Density of TiNbSi2 (Cmmm) as a function of biaxial strain in the (001) plane: locating a target value

Using VASP 6.6.1 with LAK, a series of runs is made to locate the biaxial strain in the (001) plane at which the density of TiNbSi2 (Cmmm) matches 5.16 g/cm³ to within 0.01 g/cm³. The available runs are restricted to -2.4, -1.2, 0, +1.2 and +2.4 %.

A first calculation at 0 % returns 5.23 g/cm³. It is known that stretching a crystal usually lowers its density. With the present value too high, the search therefore moves to +2.4 %, which returns 5.10 g/cm³. Fitting a straight line to the last two results puts the target at roughly +1.3 %. The closest setting that can be used is +1.2 %, and it gives 5.16 g/cm³. This falls within tolerance, so the search is complete after three runs.